Let's find which biaxial strain in the (0001) plane brings the in-plane stress of Si9Ge (R3m) to −3.5 GPa, within 0.7 GPa. The calculations use LDA in VASP 6.6.1. The set of possible runs is limited to -3, -1.5, +1.5 and +3 %.

Our first setting is +3 %, and it gives 5.9 GPa. The value so far is too high. We know that more stretching needs more tensile stress, so the next setting should lie on the side that corrects this. That points to −1.5 %, which gives −3.5 GPa. That meets the target of −3.5 GPa within the tolerance. The search took two runs in total.